# Which of the crystals that contain rhenium has the wanted Young's modulus

Among 11 crystals that contain rhenium, a crystal with a Young's modulus of 192.30 GPa, within 10.00 GPa, is sought. Each Young's modulus comes from a PBEsol calculation in the unnamed code, done one candidate after another. Earlier calculations give the mean nearest-neighbour distance for each candidate, as listed below.

```
candidate     structure  mean nearest-neighbour distance (Å)
NaInRe2O8           I-4                                 1.89
Nb2VRe             P2/m                                 2.69
Zr2Cr2ReW          C2/m                                 2.71
RePbF6             R-3m                                 2.05
TiTaRe2            P4mm                                 2.70
ReGe2              C2/m                                 2.53
Mn3Cd2Re3Ge4       Cmmm                                 2.55
ReW3               P2/m                                 2.71
ZrTiRe4          P6_3mc                                 2.70
Ca2LiReO6         Fm-3m                                 2.04
CrReO4            P-43m                                 1.81
```

Guiding the choice here is a trend from earlier results for crystals that contain rhenium, in which a larger mean nearest-neighbour distance mostly comes with a higher Young's modulus. For the first candidate, Ca2LiReO6, the result is 151.68 GPa. RePbF6 follows, as its mean nearest-neighbour distance of 2.05 Å is larger and the last result was too low. The result is 29.37 GPa. The result for RePbF6 moved away from the target, against the rule of thumb, so mean nearest-neighbour distance is not all that counts. The search goes on. Mn3Cd2Re3Ge4 follows, as its mean nearest-neighbour distance of 2.55 Å is larger and the last result was too low. The result is 194.09 GPa. This matches the target of 192.30 GPa within the tolerance, and after three runs the crystal sought has been found.